Which strain along [001] under uniaxial stress gives the wanted band gap for MoO3 (P2_1/m)

The task is to find the strain along [001] under uniaxial stress at which the band gap of MoO3 (P2_1/m) reaches 2.306 eV, within 0.005 eV. Calculations with r2SCAN+rVV10 in the unnamed code answer it. The search is limited to -1.5, -0.75, 0, +0.75 and +1.5 %. Runs cannot be made at any other setting.

A first calculation at +1.5 % gives 2.286 eV. The first run used the setting at one end of the range. Its value was too low. Only settings on one side remain. The next run uses 0 %. It gives 2.329 eV. The last two runs suggest, on a straight line, a setting of about +0.80 %. The nearest available one is +0.75 %. At +0.75 %, the value is 2.307 eV. This lies within the tolerance. The search took three runs.